Which of these 9 crystals of two elements has a minimum optical phonon frequency of 40.87 cm⁻¹, within 3.00 cm⁻¹? We calculate the minimum optical phonon frequency for one candidate at a time, using PBE+D3(BJ) in GPAW. The table below lists the volume per atom for each candidate, taken from earlier calculations.

```
candidate,volume per atom (Å³)
HfF4 (P2/c),12.459
HgTe (wurtzite),35.023
Al2Sn (CdI2 type),19.926
InTe (R3m),34.749
HgTe (P3_221),30.160
TaS2 (CdI2 type),18.458
InS (R3m),25.949
Bi2Se3 (R-3m),28.094
InSe (R3m),29.024
```

We can use a trend seen in earlier results for crystals of two elements. Those with a larger volume per atom mostly have a lower minimum optical phonon frequency, which tells us where to look.

We start with Al2Sn. Its minimum optical phonon frequency comes out as 50.91 cm⁻¹. The value is above the target. We move to a larger volume per atom and pick InS, with 25.949 Å³, which gives 45.71 cm⁻¹. A straight line through the last two results puts the target at a volume per atom of about 31.555 Å³. Of the crystals left, HgTe (P3_221) comes nearest, with 30.160 Å³, and it gives 25.11 cm⁻¹. A linear estimate based on the last two results points to a volume per atom of about 26.938 Å³. We pick Bi2Se3, whose volume per atom of 28.094 Å³ is nearest among the remaining crystals, and get 43.05 cm⁻¹. This crystal meets the target of 40.87 cm⁻¹, so no more candidates need to be checked. In total the search took four runs.